To find the share of Ga replaced by Al that brings the Debye temperature of Ga5Sb4As (Cm) to 263.6 K (within 3.0 K), I ran a series of PET-OMAD-S calculations with UPET. Only the following settings are available for the runs: 20, 60, 80 and 100 %.

The first run, at 60 %, gives 272.4 K.

Too high, but a single run doesn't show the trend. A second run at 20 % gives 258.7 K.

No setting hits the target. The neighbouring settings 20 % and 60 % give results on either side of 263.6 K, but neither is within the tolerance. The closer one is 20 %, with 258.7 K. A straight line between the two results reaches 263.6 K at about 34 %.